**How the biaxial strain in the (001) plane controls the volume per atom of Zn7SeS6 (Imm2)**

In this exercise we ask at which biaxial strain in the (001) plane the volume per atom of Zn7SeS6 (Imm2) reaches 19.658 Å³, within 0.010 Å³. We answer the question with PBEsol calculations in VASP 6.6.1. Only -1.5, -1, -0.5 and 0 % are available as settings for the runs, and any answer must be chosen from among them.

Our first run is at -1.5 %, and it comes out at 19.419 Å³. Since the value is too low and stretching a crystal usually gives it more volume, there is no need to test settings on the other side. The next run, at -0.5 %, produces 19.583 Å³.

A linear estimate from the last two runs puts the target at roughly -0.04 %. The nearest setting available is 0 %, which gives 19.660 Å³. That is close enough to the target of 19.658 Å³, and the search stops after three runs.